The exercise asked which of 13 films with (001) faces had an ionisation energy of 4.836 eV, within 0.100 eV. The ionisation energy was calculated with PBE in the unnamed plane-wave code, one candidate at a time.

From earlier calculations, the mean nearest-neighbour distance was available for all candidates, as shown here.

<table>
<tr><th>candidate</th><th>crystal structure</th><th>film</th><th>mean nearest-neighbour distance (Å)</th></tr>
<tr><td>HfGeO4(001)</td><td>I4_1/a</td><td>10.6 Å</td><td>1.85</td></tr>
<tr><td>In2MoO6(001)</td><td>P4_2/mnm</td><td>14.4 Å</td><td>1.98</td></tr>
<tr><td>SiO2(001)</td><td>P4_2/mnm</td><td>8.1 Å</td><td>1.70</td></tr>
<tr><td>KSbSe2(001)</td><td>P2/c</td><td>18.8 Å</td><td>2.76</td></tr>
<tr><td>MgO(001)</td><td>rock salt</td><td>17.0 Å</td><td>2.12</td></tr>
<tr><td>LiBr(001)</td><td>rock salt</td><td>13.8 Å</td><td>2.68</td></tr>
<tr><td>YSc2N3(001)</td><td>Cmcm</td><td>4.7 Å</td><td>2.14</td></tr>
<tr><td>TiO2(001)</td><td>Pnma</td><td>9.0 Å</td><td>1.86</td></tr>
<tr><td>Mg2ZnO3(001)</td><td>Immm</td><td>4.5 Å</td><td>2.10</td></tr>
<tr><td>Sc3Al2N5(001)</td><td>–</td><td>11 Å, Al at the surface</td><td>2.11</td></tr>
<tr><td>SiGeN2O(001)</td><td>P2_1</td><td>9.7 Å</td><td>1.71</td></tr>
<tr><td>CO2(001)</td><td>P4_12_12</td><td>9.9 Å</td><td>1.34</td></tr>
<tr><td>In2WO6(001)</td><td>P4_2/mnm</td><td>19.3 Å</td><td>1.98</td></tr>
</table>

Among films with (001) faces, earlier results showed that the ionisation energy was mostly lower where the mean nearest-neighbour distance was larger. The search followed this trend.

For the first candidate, LiBr(001), the calculation gave 6.633 eV. The last value exceeded the target, so KSbSe2(001), with its larger mean nearest-neighbour distance of 2.76 Å, was calculated next, giving 4.816 eV. This crystal fell within the tolerance, so the search was complete after two runs.